At which biaxial strain in the (0001) plane does the volume per atom of Ta5MoN6 (P-6m2) reach 10.90 Å³, to within 0.03 Å³? Calculations with r2SCAN in VASP are used to find out. A run may be requested at -1.2, 0, +1.2 and +2.4 %, but not at any other setting.

We begin at 0 %, which gives 10.71 Å³.

The value so far is too low. Since stretching a crystal usually gives it more volume, the next setting to try is +2.4 %, which gives 11.13 Å³.

A straight line through the last two runs reaches the target at about +1.1 %. The nearest available setting is +1.2 %, which gives 10.92 Å³.

This meets the target. The setting sought is +1.2 %, where the value is 10.92 Å³, and three runs were needed to find it.